The question is which of 11 crystals that contain calcium has a formation energy of -1.5949 eV/atom, to within 0.1000 eV/atom. Candidates are calculated one after the other with revTPSS in VASP. The volume per atom of every candidate is known from earlier calculations. The following table collects these values.

| candidate | volume per atom (Å³) |
|---|---|
| Ca2Ge (antifluorite) | 29.9 |
| CaBr2 (fluorite) | 30.4 |
| Ca3PbO (Pm-3m) | 22.9 |
| CaMoPb2O6 (Fm-3m) | 14.3 |
| Ca3Al (Fm-3m) | 30.9 |
| CaSn3 (Cu3Au type) | 25.8 |
| Ca2PBr (P-6m2) | 31.8 |
| Ca3Ag3As2P (P-62m) | 20.6 |
| SrCaO2 (P4/mmm) | 15.8 |
| CaO (rock salt) | 14.1 |
| CaF2 (fluorite) | 13.7 |

In crystals that contain calcium, the formation energy has mostly increased with the volume per atom in earlier results. The search relies on this tendency when choosing candidates. The search starts with SrCaO2, which gives -2.8424 eV/atom. The value falls short of the target, so the search moves to a larger volume per atom. The next candidate, Ca3PbO, has 22.9 Å³. It yields -1.5982 eV/atom. This is the crystal that was looked for. No further candidate needs to be examined.